# Screening crystals that contain selenium by density

Problem: which of 9 crystals that contain selenium has a density of 6.955 g/cm³, within 0.080 g/cm³? The density is calculated with PBE+D3(BJ) in VASP, one candidate at a time. The following table lists the mean atomic mass of the candidates, which is known beforehand.

| candidate | structure | mean atomic mass (u) |
|---|---|---|
| Mo4TeSe3S4 | P3m1 | 73.0 |
| Sn4Se7S | P3m1 | 88.3 |
| Hf2SnSe6 | P-3m1 | 105.5 |
| TiW3Se6S2 | Pm | 94.8 |
| HgPbSe2 | R3m | 141.4 |
| Al4In4Se5S3 | Pm | 66.1 |
| Re2W2SeS7 | Pm | 87.0 |
| MoSe2 | P2_1/m | 84.6 |
| Ta4Se5S3 | Pm | 101.2 |

In earlier results for crystals that contain selenium, the mean atomic mass and the density mostly rise together: a higher mean atomic mass, a higher density. This trend guides the search among the candidates.

The search begins with TiW3Se6S2, which gives 8.071 g/cm³. Too high. Next is a crystal with a lower mean atomic mass, namely Mo4TeSe3S4 (73.0 u), which gives 6.402 g/cm³. A straight line through the last two results puts the target at a mean atomic mass of about 80.2 u. Of the remaining candidates, MoSe2 comes nearest (84.6 u). It gives 6.976 g/cm³. This crystal meets the target 6.955 g/cm³ within the tolerance, so it is the one sought. The search ends after three runs.